Finding the pressure that gives FeCo9 (Amm2) a chosen volume per atom

This record follows a search for the pressure that brings the volume per atom of FeCo9 (Amm2) to 10.805 Å³, within 0.020 Å³. All runs used EAM in LAMMPS 22 Jul 2025. Keep in mind that runs exist for 0, 1.5, 3 and 6 GPa only.

We start at 0 GPa, which gives 11.152 Å³. The value so far is too high. Since pressure lowers the volume per atom, the next run moves to 3 GPa, which gives 10.974 Å³.

Drawing a straight line through the last two results, we expect the target at about 5.8 GPa. The run at 6 GPa, the nearest setting we can use, gives 10.812 Å³. This is within the tolerance, so the search stops here.